Search over biaxial strain in the (001) plane for a target mean nearest-neighbour distance in LuAlGa2O6 (Cm)

The task was to find the biaxial strain in the (001) plane at which the mean nearest-neighbour distance of LuAlGa2O6 (Cm) reached 1.8683 Å, within 0.0005 Å. This was determined with PBE+D3(BJ) calculations in SIESTA 5.4.2. Runs were restricted to -3, -1.5, 0, +1.5 and +3 %.

The search started at 0 %, which gave 1.8758 Å.

The last result was too high. The next setting, −1.5 %, was chosen on the side indicated by the fact that stretching a crystal usually moves its atoms apart. It gave 1.8693 Å.

The last step went the right way but not far enough, so the next run was at −3 %. It gave 1.8667 Å.

Between the neighbouring settings −3 % and −1.5 % the result crossed 1.8683 Å, but no available setting came within the tolerance. The best result was 1.8693 Å, from −1.5 %. A linear estimate placed the crossing near −2.1 %.